## Candidate crystals that contain beryllium for a prescribed band gap

Which of 14 crystals that contain beryllium has a band gap of 4.090 eV, within 0.200 eV? Calculations with PBE in VASP are run for one candidate at a time.

Previous calculations have determined the mean nearest-neighbour distance of all candidates. The table gives these results.

<table>
<tr><th>candidate</th><th>mean nearest-neighbour distance (Å)</th></tr>
<tr><td>BeAl2Ni3 (P-3m1)</td><td>2.400</td></tr>
<tr><td>Be3HgS4 (P3m1)</td><td>2.150</td></tr>
<tr><td>ZnBe3Se4 (P-43m)</td><td>2.288</td></tr>
<tr><td>ZnBeS2 (P3m1)</td><td>2.176</td></tr>
<tr><td>Mg2BeO3 (Imm2)</td><td>1.782</td></tr>
<tr><td>BeCd2HgTe4 (Pm)</td><td>2.663</td></tr>
<tr><td>BeBi3PS4 (P-43m)</td><td>2.429</td></tr>
<tr><td>ZnBe2Al2Pd (Pm)</td><td>2.344</td></tr>
<tr><td>La2Be3As3P (Amm2)</td><td>2.363</td></tr>
<tr><td>Be2Cd3S5 (R3m)</td><td>2.289</td></tr>
<tr><td>MgBe3O4 (P3m1)</td><td>1.666</td></tr>
<tr><td>ZnBe4Cu (F-43m)</td><td>2.274</td></tr>
<tr><td>BePdF6 (R-3)</td><td>1.791</td></tr>
<tr><td>LaBe2N2Cl (P-6m2)</td><td>2.063</td></tr>
</table>

Earlier work on crystals that contain beryllium links the mean nearest-neighbour distance to the band gap inversely. Where the mean nearest-neighbour distance is larger, the band gap mostly falls. This guides the selection.

For the first candidate, Be3HgS4, the band gap is 1.036 eV. The value falls short of the target, so the search moves to a smaller mean nearest-neighbour distance. The next candidate, MgBe3O4, has 1.666 Å. It yields 4.644 eV. A straight line through the last two results puts the target at a mean nearest-neighbour distance of about 1.740 Å. Of the remaining candidates, Mg2BeO3 comes nearest, with 1.782 Å. It gives 4.005 eV. It meets the target of 4.090 eV within the tolerance. The search ends after three runs.